The goal is a density of 9.201 g/cm³ for FeRuBi2O6 (R3), within 0.004 g/cm³. We vary the biaxial strain in the (0001) plane and calculate with PBEsol in VASP. Calculations are available only at 0, +1, +2 and +3 %.

A first run at +1 % yields 9.178 g/cm³. Because stretching a crystal usually lowers its density, a result that is too low points to 0 %. That setting gives 9.200 g/cm³. This value is close enough to 9.201 g/cm³. The search is complete after two runs.